The question here is the share of Pb replaced by Sn at which PbTe (rock salt) attains a lattice parameter a of 6.35 Å, within 0.01 Å, and it is answered by calculations with PBEsol in Quantum ESPRESSO 7.5. Runs could be performed at 0, 25, 50, 75 and 100 % and at no other settings.

A first calculation at 0 % gives 6.43 Å.

With the first run placed at the extreme end of the range and its result too high, the search could only move in one direction. 50 % was therefore tried next, giving 6.35 Å. Since this is within the tolerance of the target value, the search was complete after two runs.